Finding a match in formation energy among crystals that contain bismuth

The goal is to find, among 16 crystals that contain bismuth, a crystal whose formation energy is −1.1949 eV/atom to within 0.0800 eV/atom. The formation energy was computed with PBEsol in the unnamed plane-wave code, candidate by candidate.

These are the volume per atom values from earlier calculations, one per candidate:

```
candidate   structure  volume per atom (Å³)
Ba2BiSbO6         R-3                 15.55
Ga2BiSb           R3m                 30.09
Gd4BiSbN4      P4/mmm                 20.52
Ti3Nb3Bi2         R32                 18.34
CdBiBrO2       P2_1/m                 19.91
GaCu2BiSe4        I-4                 24.20
BaBiIO2          Cmcm                 24.47
NiBiP          Pca2_1                 17.79
LaBiTe2O       P4/nmm                 28.43
GaFe2BiO6          R3                 10.67
SrTiBi2O6      P4/mmm                 15.75
Mg4Bi2O        I4/mmm                 20.23
GaBiO3           C2/m                 14.35
InAu3BiSb      P2_1/m                 22.31
In5Bi2AsP2         Cm                 30.39
Ca2ScBiO6         R-3                 13.13
```

Looking at earlier results for crystals that contain bismuth, those with a larger volume per atom tend to have a higher formation energy. I used that to pick candidates.

Ca2ScBiO6 comes first, at −2.5008 eV/atom. Too low means going to a larger volume per atom. For InAu3BiSb (volume per atom 22.31 Å³) the result is −0.0658 eV/atom. Drawing a straight line through the previous two points, the target should be near a volume per atom of 18.05 Å³. The nearest remaining candidate is NiBiP, at 17.79 Å³, which gives −0.1539 eV/atom. Since the result is above the target, I picked a crystal with a smaller volume per atom, GaBiO3 with 14.35 Å³, and got −1.5201 eV/atom. A straight-line fit to the last two points suggests a volume per atom of about 15.17 Å³. That makes Ba2BiSbO6 (15.55 Å³) the best remaining pick, and it comes out at −2.1136 eV/atom. Ba2BiSbO6 went in the opposite direction to what the volume per atom suggested, so the volume per atom is only a rough guide. Since the result is below the target, I picked a crystal with a larger volume per atom, SrTiBi2O6 with 15.75 Å³, and got −1.1403 eV/atom. It's within the tolerance, so this is the one. Total: six runs.